The in-plane stress of TiZn (CsCl type) is to be brought to 1.4 GPa, within 0.1 GPa, by choosing the biaxial strain in the (001) plane. Calculations use PBEsol in GPAW 26.7.0. Only the settings -1.6, -0.8, +0.8 and +1.6 % are available for calculation.

A first calculation at −0.8 % gives −1.0 GPa. The search has so far given a value that is too low. We used the fact that more stretching needs more tensile stress to choose the next setting. That setting is +0.8 %. The result is 1.1 GPa.

The last step moved toward the target without reaching it. Going further, the run at +1.6 % gives 1.8 GPa. The results for +0.8 % and +1.6 % lie on either side of the target of 1.4 GPa. These two settings are neighbours in the available set. Both results miss the tolerance. The nearer one belongs to +0.8 % and equals 1.1 GPa. The target would be reached at about +1.14 % on a straight line between them.